## Searching crystals that contain oxygen for a wanted density

Among 12 crystals that contain oxygen, the aim is one with a density of 5.235 g/cm³, within 0.100 g/cm³. Candidates are calculated one after another with PBEsol in VASP 6.6.1. Below is the mean atomic mass of each candidate, which is already known.

```
candidate    structure  mean atomic mass (u)
MgZn3Hg2O6          C2                    60
Zr2HfNbO8          I-4                    48
TiGe4SnO8         P2/m                    42
ZrHf2Ti2O10        R3m                    47
LaGaO3            Pnma                    51
MgGeO3            Cmcm                    29
AgBiO2            C2/m                    87
TiC2O6              C2                    19
YTaSiGeO8          I-4                    42
SrRuO3            Cmcm                    47
Sr2NbAlO6         I4/m                    39
Zn4TeO7          F-43m                    42
```

Among crystals that contain oxygen, a higher mean atomic mass has mostly gone with a higher density in earlier results. That guided the choice here. I started with Zr2HfNbO8. Its density comes out as 7.389 g/cm³. The value is too high, so a lower mean atomic mass is needed. TiC2O6, at 19 u, gives 3.147 g/cm³. The linear estimate from the last two results is a mean atomic mass of about 33 u. The closest remaining candidate is MgGeO3, at 29 u, giving 5.252 g/cm³. This crystal is the one being sought, so the search ends after three runs.